Using PET-OMat-S in UPET, we will calculate the elastic constant C11 of 13 crystals that contain nitrogen one by one until we find one at 418.10 GPa, allowing a deviation of 20.00 GPa.

Here is the formation energy of every candidate, taken from earlier calculations:

\begin{tabular}{lrr}
\hline
candidate & structure & formation energy (eV/atom) \\
\hline
Zr2RuN3 & P-3m1 & -1.0954 \\
Hf2Nb2N3 & R3m & -1.0977 \\
RbGaCuN2 & P-4m2 & 0.2306 \\
Ti2TaC2N & P-3m1 & -1.1359 \\
Hf2NbMoN4 & P3m1 & -1.0275 \\
Ba3Sr3Zn2N6 & P-6 & -0.3721 \\
La2TaNbN4 & P-6m2 & -1.2384 \\
Hf4C3N & Pm-3m & -1.2674 \\
Sr3GaN3 & P6\_3/m & -0.6825 \\
Hf2TiMoN4 & I4/mmm & -1.3994 \\
TaW2MoCN3 & P3m1 & -0.4750 \\
Zr2NbCN2 & P3m1 & -1.3462 \\
Al4GaIn7N12 & P3m1 & -0.4039 \\
\hline
\end{tabular}

Earlier results for crystals that contain nitrogen show that those with a higher formation energy mostly have a lower elastic constant C11. We can use this to guide the choice. To start, we calculate La2TaNbN4 and obtain 320.83 GPa. This is too low, so a crystal with a lower formation energy is taken next: Hf2TiMoN4, with -1.3994 eV/atom. It gives 528.60 GPa. A straight line through the last two results puts the target at a formation energy of about -1.3138 eV/atom. Among the crystals left, Zr2NbCN2 comes nearest (-1.3462 eV/atom), and it gives 421.31 GPa. This is the crystal we were looking for, so the search is finished.